The aim was to find the strain along [001] under uniaxial stress at which the transverse strain of Ti3Al2Ni3 (Pm) reached 0.721 %, within 0.080 %. Calculations with PET-OMat-S in UPET 0.3.1 were used. Runs were possible only at -2, -1, +1 and +2 %.

At +1 %, the first run gave -0.422 %. The value so far was too low. Since a crystal that is stretched in one direction usually shrinks across it, the next run used -2 %, which gave 0.738 %. This was close enough to 0.721 % to end the search. In total it took two runs.